Screening crystals of two elements for a target elastic constant C11

Using PET-OMat-S in UPET, candidates from 10 crystals of two elements are calculated one after another until one has an elastic constant C11 of 83.9 GPa, within 7.0 GPa. Earlier calculations give the following volume per atom for the candidates.

| candidate | structure | volume per atom (Å³) |
|---|---|---|
| NbAl12 | Im-3 | 17.4 |
| Sc4C3 | R-3m | 16.1 |
| MgAu3 | Cu3Au type | 17.8 |
| TiAu | CsCl type | 17.5 |
| MgSe | rock salt | 20.9 |
| GeS | rock salt | 20.1 |
| VMn | CsCl type | 11.9 |
| Ru3Ge | Cu3Au type | 14.2 |
| GeS | R3m | 21.1 |
| HfW2 | cubic Laves | 18.4 |

Guide for crystals of two elements, from earlier results: a larger volume per atom mostly comes with a lower elastic constant C11.

The first candidate is NbAl12. Its elastic constant C11 comes out at 131.4 GPa. The result exceeds the target, so the search moves to a larger volume per atom: HfW2 (18.4 Å³) yields 292.3 GPa. The result for HfW2 moved away from the target, against the rule of thumb. Volume per atom is not all that counts. The search goes on. To lower the result, GeS (R3m) is tried, with a larger volume per atom of 21.1 Å³. It gives 88.1 GPa. That matches the target of 83.9 GPa, so this is the crystal sought. The search ends after three runs.